## Screening crystals that contain boron by elastic constant C33

Task: find, among 10 crystals that contain boron, a crystal whose elastic constant C33 is 315.8 GPa (tolerance 20.0 GPa). Method: PET-OMat-S, program: UPET 0.3.1, one candidate per run. For each candidate, the formation energy is already available from previous calculations:

```
candidate             formation energy (eV/atom)
BaGa2B2 (I4/mmm)                          0.2786
Al2B3Sb5 (R3m)                            0.3358
Sc3Al3In5BN12 (P31m)                     -0.7172
YPt4B (P6/mmm)                           -0.7932
Al3B2P5 (R3m)                            -0.2738
LiAgSi2B2 (P-3m1)                         0.1382
B4PN3 (P3m1)                             -0.6501
NbWB4 (P-6m2)                            -0.4514
In2BP3 (I-4m2)                            0.0454
AlBP2 (P3m1)                             -0.2170
```

The choice is guided by earlier results for crystals that contain boron: in these, a higher formation energy mostly comes with a lower elastic constant C33.

B4PN3 is calculated first and gives 721.8 GPa. Too high. Next is a crystal with a higher formation energy, namely LiAgSi2B2 (0.1382 eV/atom), which gives 103.2 GPa. Linear estimate: formation energy about -0.1327 eV/atom. Nearest remaining candidate: AlBP2, -0.2170 eV/atom. Result: 314.8 GPa. The result is within the tolerance, so this is the crystal that was looked for.